# Screening crystals of space group C2 for a target Debye temperature

Which crystal should we pick? The candidates are 12 crystals of space group C2. The goal is a Debye temperature of 491.4 K, within 10.0 K. We compute the Debye temperature of each candidate separately, with PET-OMat-S in UPET. We already know the mean atomic mass for every candidate. Here it is:

| candidate | mean atomic mass (u) |
|---|---|
| Mg3Zn3Ga4N8 | 36.67 |
| HfTiSi2Ge2 | 71.30 |
| Co4SiGe7 | 64.35 |
| Mg3ZnC4N8 | 18.65 |
| CdHg5Te2Se2S2 | 132.72 |
| Mg2Hg2Ge3PbAs8 | 92.14 |
| Cu6HS2Cl | 48.19 |
| Al3InCu2Au2Te8 | 108.60 |
| TiNbSi2Ge2 | 57.03 |
| Al3GaRu2 | 58.80 |
| VCoNi3Mo | 63.65 |
| Ga2Cu2Se3S | 66.94 |

For crystals of space group C2, past results show a trend. When the mean atomic mass is higher, the Debye temperature is mostly lower. We let this guide the search. Our first calculation is for CdHg5Te2Se2S2. It gives 149.6 K. With the result below the target, the search moved to TiNbSi2Ge2, whose mean atomic mass is lower at 57.03 u, and obtained 529.2 K. Fit a straight line to the last two points. The target falls at a mean atomic mass of roughly 64.57 u. We pick Co4SiGe7 (64.35 u), the nearest one left. We get 387.1 K. Draw a straight line through the last two results. It puts the target at a mean atomic mass of about 58.98 u. Of the candidates left, Al3GaRu2 comes nearest, at 58.80 u. It gives 485.2 K. We have found the crystal we were looking for. The search is over.